Dependence of the formation energy of ZrO2 (Pnma) on the share of O replaced by S

The question is at which share of O replaced by S the formation energy of ZrO2 (Pnma) reaches -2.38 eV/atom, within 0.09 eV/atom. Calculations with r2SCAN in the unnamed code provide the answer. Only the settings 0, 25, 62.5, 75 and 100 % can be examined, as the runs are restricted to these values.

Starting at 25 %, the calculation gives -3.02 eV/atom. To learn how the value responds, a second run at 75 % follows the first, too low, result. It gives -2.12 eV/atom. A linear estimate based on the two most recent runs places the target near 61 %, so the next calculation is made at 62.5 %, the closest available setting. It yields -2.34 eV/atom. This is close enough to the target of -2.38 eV/atom, and the search ended after three runs.